For 11 crystals with the rock-salt structure that contain nitrogen, a lattice parameter a of 4.4795 Å is sought, within 0.0300 Å. One candidate at a time is calculated, using PET-MAD-S 1.6 in UPET. The table below gives the known mean atomic mass of every candidate.

\begin{tabular}{lr}
\hline
candidate & mean atomic mass (u) \\
\hline
AlN & 20.5 \\
GaN & 41.9 \\
ZrN & 52.6 \\
HfN & 96.2 \\
YN & 51.5 \\
LaN & 76.5 \\
MoN & 55.0 \\
NbN & 53.5 \\
TcN & 55.5 \\
ScN & 29.5 \\
VN & 32.5 \\
\hline
\end{tabular}

Among crystals with the rock-salt structure that contain nitrogen, a higher mean atomic mass has mostly been found together with a larger lattice parameter a. The choice of candidates is guided by this. A first calculation is made for LaN. It gives 5.2339 Å. Too high a value is found. Next comes ScN, whose mean atomic mass is lower, at 29.5 u. The result is 4.4783 Å. The crystal sought has therefore been found.